Crystals that contain magnesium: search by band gap

Problem: which of 15 crystals that contain magnesium has a band gap of 4.00 eV within 0.10 eV? The band gap is calculated one candidate at a time with PW91 in GPAW. The geometries were taken from a prior relaxation with PBE.

Known mean atomic mass of the candidates:

```
candidate    structure  mean atomic mass (u)
MgHgS2             R3m                 72.25
Mg2Zn2AgAu       P-6m2                 80.70
Mg3Zn4CdO8          Pm                 35.93
MgGeO3            C2/c                 28.99
MgZn3O4             Cc                 35.56
MgZn2CdTe4        Pmm2                 97.23
Mg2Zn3Hg3S8       P3m1                 68.94
MgZnO2            P3m1                 30.42
MgCdPb2O4           Pm                 76.89
MgZnTe2           P3m1                 86.22
YMgAuSn          F-43m                107.22
MgPbSeS           Pmm2                 85.63
MgZrOs2C4         P4mm                 68.00
MgSiN2          Pna2_1                 20.10
MgZn3Se2S2        P3m1                 55.31
```

In earlier results for crystals that contain magnesium, the band gap mostly falls as the mean atomic mass rises: a higher mean atomic mass goes with a smaller band gap. The candidates are chosen accordingly.

1. Calculation begins with Mg2Zn3Hg3S8, which gives 0.37 eV.
2. The value is below the target, which calls for a lower mean atomic mass. MgGeO3, at 28.99 u, gives 2.92 eV.
3. The result falls short of the target. The next candidate has a lower mean atomic mass: MgSiN2 (20.10 u), giving 4.01 eV.

With this result the crystal matches the target of 4.00 eV within the tolerance, and the search stops.